Finding the biaxial strain in the (0001) plane at which ZnCdSeS (P3m1) reaches a given density

For ZnCdSeS (P3m1), the density depends on the biaxial strain in the (0001) plane. Using PET-MAD-S 1.6 in UPET 0.3.1, we search for the biaxial strain in the (0001) plane that gives 4.901 g/cm³, within 0.007 g/cm³. Consider only -0.75, 0, +0.75 and +1.5 %, since runs at any other setting are not possible here.

The run at −0.75 % returns 5.046 g/cm³.

The current result is too high. It is known that stretching a crystal usually lowers its density. The search therefore moves to +0.75 %, which gives 4.949 g/cm³.

A linear estimate based on the last two runs gives about +1.49 %. At +1.5 %, the nearest available setting, the result is 4.903 g/cm³.

This meets the target of 4.901 g/cm³ within the tolerance. The search ends after three runs.